Search over 11 crystals with the half-Heusler structure. Target Debye temperature: 240.90 K within 7.00 K. Each candidate is a separate r2SCAN calculation in the unnamed plane-wave code.

The volume per atom of each candidate is known from earlier calculations. The table below lists them.

```
candidate  volume per atom (Å³)
YPtBi                      25.1
ScPtSb                     21.4
VRuSi                      15.3
LiZnP                      15.5
YPdBi                      24.9
HfPtSi                     18.7
CuAgSn                     19.1
CuAgPt                     16.5
ScAuGe                     20.2
CoPtSi                     13.6
YNiBi                      22.4
```

Earlier results for crystals with the half-Heusler structure show a trend. Those with a larger volume per atom mostly have a lower Debye temperature. This guides the choice of the next candidate. VRuSi is calculated first. It gives 306.79 K. The value is too high, so the search moves to a larger volume per atom. HfPtSi has 18.7 Å³, and its result is 310.76 K. Unexpected: HfPtSi ends up further from the target. The volume per atom is not the whole story. The search continues. A larger volume per atom is called for, as the last value was too high. For ScPtSb, with a volume per atom of 21.4 Å³, the calculation gives 303.71 K. Too high. So the next pick has a larger volume per atom. YPdBi, with 24.9 Å³, gives 245.13 K. This is the crystal that was looked for. The search ends here.